At what biaxial strain in the (001) plane does the volume per atom of Cu2SeSO8 (Amm2) reach 11.31 Å³, within 0.02 Å³? This is determined by calculations with PBEsol in VASP. Calculations are possible at -3, -2, -1 and 0 % and at no other settings.

Starting at 0 %, the result is 11.45 Å³.
As stretching a crystal usually gives it more volume, and the present result is too high, the setting -2 % lies on the appropriate side. Its run gives 11.19 Å³.
The last two runs, joined by a straight line, point to about -1.1 %. At -1 %, the nearest setting available, the result is 11.31 Å³.
This is within the tolerance, and the search ends here.